The aim here is to find the strain along [100] under uniaxial stress at which the density of Ag12Sn3Sb (Pmm2) reaches 10.105 g/cm³, to within 0.004 g/cm³. This was done with calculations using PBEsol in VASP 6.6.1. For this part of the report, the only settings that could be modelled were -4.5, -3, -1.5 and 0 %.

I started at 0 %, which gives 10.069 g/cm³. It is known that stretching a crystal usually lowers its density. As the result up to this point was too low, this pointed towards −3 %, which gave 10.135 g/cm³. A straight line through the last two runs reaches the target at about −1.6 %. The nearest available setting is −1.5 %, which gives 10.106 g/cm³. This is close enough to 10.105 g/cm³ to meet the tolerance, and so the search ended.